Looking through crystals of four elements for a target effective electron mass

Here is how I searched the 12 crystals of four elements for one with an effective electron mass of 0.134 mₑ, to within 0.030 mₑ. Each effective electron mass was calculated separately with r2SCAN in the unnamed plane-wave code.

The table below lists the band gap of each candidate, taken from earlier calculations.

| candidate | structure | band gap (eV) |
|---|---|---|
| Ga3CuAs2Se2 | P-4m2 | 0.30 |
| Sc4Al3InN8 | P2/m | 1.25 |
| Mg2Bi3SbO12 | Cmm2 | 0.34 |
| SrHf2PbO6 | Imm2 | 3.98 |
| HfSiSn2O8 | Cmmm | 2.99 |
| LiWAsO6 | Imma | 2.91 |
| Cs2InAgF6 | Fm-3m | 2.76 |
| CaCdSi2O6 | C2/c | 4.28 |
| Li2Al2Te3Se | C2 | 2.81 |
| AlGaBAs3 | P3m1 | 0.53 |
| ZrTi2Pb3O9 | Cmmm | 2.44 |
| MgZn6CdO8 | Cm | 1.30 |

Earlier results for crystals of four elements show that those with a larger band gap mostly have a larger effective electron mass, and I used this to guide the choice. My first choice was LiWAsO6, and its effective electron mass turned out to be 1.190 mₑ. Since the result was above the target, I moved to Ga3CuAs2Se2, with a smaller band gap of 0.30 eV, and got 0.046 mₑ. From a straight line through the last two results I estimated a band gap of about 0.50 eV, and AlGaBAs3, at 0.53 eV, was the closest one still untried. Its result was 0.119 mₑ. This is therefore the crystal the search was meant to find, reached after three runs.